# Pd3PtSiGe3 (Pm): choosing the biaxial strain in the (001) plane to reach a target in-plane stress

We want to find the biaxial strain in the (001) plane at which Pd3PtSiGe3 (Pm) has an in-plane stress of 1.89 GPa, give or take 0.40 GPa. The runs use PBE in the unnamed code. Keep in mind that calculations can be run only at -2, -1, +1 and +2 %, so the answer has to be one of these settings.

Our starting point is -2 %, which gives -3.93 GPa. The result so far is too low, and more stretching needs more tensile stress. On that basis the search continues with -1 %, which returns -1.92 GPa. From the last two runs, a linear estimate gives about +0.9 %. At +1 %, the nearest available setting, the result is 1.75 GPa. This is within the tolerance, so the search ends here.